To find the biaxial strain in the (0001) plane at which Cd2SnPb2Te5 (R3m) attains a strain normal to the plane of 0.7 %, within 0.2 %, we performed a series of PET-OMat-S calculations with UPET. Since runs are possible only at -1.5, -0.75, +0.75 and +1.5 %, the answer is restricted to these values.

The search started from +1.5 %, which gives a value of -1.6 %. It is known that a crystal that is stretched in a plane usually gets thinner across it. As the current result was too low, this pointed to -0.75 % as the next setting, and the run there gave 0.8 %. This is close enough to the target of 0.7 % to fall within the tolerance, which ended the search. Interpolation between the existing runs indicates that exactly 0.7 % corresponds to a setting of about -0.656 %.